Searching crystals of space group P-43m for a target estimated Vickers hardness

Among 8 crystals of space group P-43m, I looked for one with an estimated Vickers hardness of 11 GPa, within 1 GPa. I calculated the estimated Vickers hardness with MACE-MPA-0 in MACE, one candidate at a time.

Here are the candidates with their mean nearest-neighbour distance, as found in earlier calculations:

| candidate | mean nearest-neighbour distance (Å) |
|---|---|
| In4Sb3As | 2.7714 |
| Al4Sb3P | 2.5214 |
| Al4PN3 | 1.9884 |
| Al4As3P | 2.4253 |
| Sn5C3 | 2.3285 |
| Al4Sb3As | 2.5791 |
| Ga4Sb3As | 2.5875 |
| Ga3BAs4 | 2.2912 |

In my earlier results for crystals of space group P-43m, those with a larger mean nearest-neighbour distance mostly have a lower estimated Vickers hardness. I used this to guide the choice, but only within crystals of space group P-43m.

For the first candidate, Al4Sb3P, I obtained 4 GPa. That is too low, so I moved to a crystal with a smaller mean nearest-neighbour distance: Al4PN3, at 1.9884 Å. It gave 11 GPa. With this result within the tolerance, the search is over after two runs, and this is the crystal I was after.